Target: lattice parameter a of LaFeAsO (P4/nmm) equal to 3.9399 Å, within 0.0050 Å. The pressure needed is found from r2SCAN calculations in GPAW. The available settings are limited to 0, 4, 8 and 16 GPa.

The first run is made at 0 GPa. Result: 3.9953 Å.

Result so far: too high. It is known that pressure usually shortens the lattice parameters. Accordingly, 8 GPa was run next and gave 3.9377 Å.

The value is within the tolerance, and the search was stopped here, after two runs.

For exactly 3.9399 Å, interpolation between runs gives about 7.69 GPa.